Crystals that contain tantalum screened by band gap

Target: a band gap of 3.217 eV ± 0.200 eV. Candidates: 9 crystals that contain tantalum. Method: HSE06, the unnamed code, one candidate per run. Structural relaxation preceded these calculations and was done with PBE. The mean atomic mass of each candidate is already known and is listed below.

| candidate | mean atomic mass (u) |
|---|---|
| TaTeS (F-43m) | 113.5 |
| NaTaH3O (P-1) | 37.2 |
| LaTaP2Cl2 (R-3m) | 75.5 |
| Ba2TaGaO6 (P4/mmm) | 62.1 |
| Sc2TaNbO8 (P2) | 41.0 |
| SrLi2Ta2Te7 (I4/mmm) | 113.0 |
| TaTeO (Cmmm) | 108.2 |
| KTaO3 (Cmcm) | 53.6 |
| RbTaO3 (Amm2) | 62.9 |

Within crystals that contain tantalum, the mean atomic mass and the band gap have so far tended to move in opposite directions, those with a higher mean atomic mass mostly having a smaller band gap. This informs the selection.

Sc2TaNbO8 is calculated first, giving a band gap of 5.214 eV.

Since the value lies above the target, RbTaO3 is chosen for its higher mean atomic mass of 62.9 u. Its result is 3.790 eV.

Joining the two latest results by a straight line places the target near a mean atomic mass of 71.7 u. LaTaP2Cl2, with 75.5 u, is the nearest remaining candidate and yields 0.319 eV.

Search concluded without a match. On the results so far and the selection rule, the sought crystal should have a mean atomic mass between 62.9 u and 75.5 u, yet none of the remaining candidates falls within that interval. The closest value obtained was that of RbTaO3, at 3.790 eV.